A search among crystals that contain arsenic for a chosen effective electron mass

Which of 14 crystals that contain arsenic has an effective electron mass of 0.434 mₑ, within 0.010 mₑ? To find out, I calculated the effective electron mass of the candidates one at a time with r2SCAN in the unnamed code.

From earlier calculations, the band gap of every candidate is already known. The values are as follows.

```json
[
  {"candidate": "Ga4As3P (Amm2)", "band gap (eV)": 1.230},
  {"candidate": "RbAsF6 (R-3)", "band gap (eV)": 6.646},
  {"candidate": "MgAl4As4Se (R3m)", "band gap (eV)": 1.728},
  {"candidate": "Ba8As4H2O (I4/mmm)", "band gap (eV)": 0.990},
  {"candidate": "LuAsO4 (I4_1/amd)", "band gap (eV)": 4.715},
  {"candidate": "Al3BAsP3 (Pmm2)", "band gap (eV)": 1.092},
  {"candidate": "GaB2SbAs2 (P3m1)", "band gap (eV)": 0.535},
  {"candidate": "Cd2Sn2AsP3 (C2)", "band gap (eV)": 0.564},
  {"candidate": "Al5AsN4 (I-4)", "band gap (eV)": 2.379},
  {"candidate": "Al3GaSb2AsP (Pm)", "band gap (eV)": 1.085},
  {"candidate": "Al3As2P (P3m1)", "band gap (eV)": 1.741},
  {"candidate": "Al2GaIn2Sb4As (C2)", "band gap (eV)": 0.641},
  {"candidate": "Al5GaAs3P2N (Cm)", "band gap (eV)": 0.425},
  {"candidate": "AlInAs2 (I-42d)", "band gap (eV)": 1.299}
]
```

Among crystals that contain arsenic, a larger band gap has mostly gone together with a larger effective electron mass in earlier results, and this guided the search.

Starting with Al3As2P, I obtained an effective electron mass of 0.322 mₑ. To bring the value up, the next crystal needed a larger band gap. I took Al5AsN4, with 2.379 eV, and the result was 0.349 mₑ. A linear estimate from the last two results gives a band gap of about 4.388 eV. The closest remaining candidate is LuAsO4, with 4.715 eV, which gave 0.427 mₑ. This is the crystal I was looking for, so the search ends here.